Among 13 crystals of three elements, I'm looking for one whose density comes to 15.08 g/cm³, within 0.40 g/cm³. Method: PET-OMAD-S in UPET, one candidate per run.

Here is the known mean atomic mass for every candidate:

```json
[
  {"candidate": "YCo3B2 (P6/mmm)", "mean atomic mass (u)": 47.89},
  {"candidate": "Si3GeSn2 (Cm)", "mean atomic mass (u)": 65.72},
  {"candidate": "AlCuIr2 (P4/mmm)", "mean atomic mass (u)": 118.74},
  {"candidate": "AlBAs2 (P3m1)", "mean atomic mass (u)": 46.91},
  {"candidate": "InAu2Sn (P-3m1)", "mean atomic mass (u)": 156.87},
  {"candidate": "InCuAu2 (P-6m2)", "mean atomic mass (u)": 143.08},
  {"candidate": "GaAl3N4 (P-43m)", "mean atomic mass (u)": 25.84},
  {"candidate": "Ge3Sn3N8 (R-3m)", "mean atomic mass (u)": 49.01},
  {"candidate": "HfWN2 (P-3m1)", "mean atomic mass (u)": 97.59},
  {"candidate": "MgSnN2 (R3m)", "mean atomic mass (u)": 42.76},
  {"candidate": "GeSn2N4 (Pm)", "mean atomic mass (u)": 52.30},
  {"candidate": "TlPbI3 (cubic perovskite)", "mean atomic mass (u)": 158.46},
  {"candidate": "Hf2CN (Pmmn)", "mean atomic mass (u)": 95.75}
]
```

Past results on crystals of three elements point one way. A higher mean atomic mass usually comes with a higher density, and that helps decide what to try. Candidate 1 is Hf2CN, with a density of 13.46 g/cm³. The result is below the target, so the next candidate should have a higher mean atomic mass. AlCuIr2 has 118.74 u and comes out at 15.20 g/cm³. That matches the target of 15.08 g/cm³, and the search is done after two runs.